At which biaxial strain in the (100) plane does the density of ScAlN2 (P-4m2) reach 3.263 g/cm³, within 0.005 g/cm³? Runs with PET-OMat-S in UPET answer this. The choice is limited to -0.75, 0, +0.75 and +1.5 %, since calculations are possible at these settings and at no others.

Starting at 0 %, the result is 3.298 g/cm³. It is known that stretching a crystal usually lowers its density. Because the current value is too high, the next run used +0.75 % and obtained 3.264 g/cm³. That result is within the tolerance, and the search stops after two runs.